### Screening crystals of space group P4_2/mnm by refractive index at 193 nm

The task is to find which of 9 crystals of space group P4_2/mnm has a refractive index at 193 nm of 0.6, within 0.1. The refractive index at 193 nm is calculated for one candidate at a time with PBEsol in VASP. For each candidate, the band gap is already available from earlier calculations. The values are as follows.

```
candidate  band gap (eV)
NaO                 2.24
LiO                 3.10
KO                  1.81
In3Os               0.37
BeO                 7.05
In3Fe               0.16
Ta2ZnO6             2.80
Ta2PdO6             0.00
BeS                 3.11
```

To choose the next candidate, the workflow relies on earlier results for crystals of space group P4_2/mnm: in these, a larger band gap mostly comes with a higher refractive index at 193 nm. We start with KO, which gives 1.7. The result is above the target. We move to a crystal with a smaller band gap, In3Fe at 0.16 eV, and obtain 0.6. Its result is within the tolerance, so the search stops here with this crystal as the answer.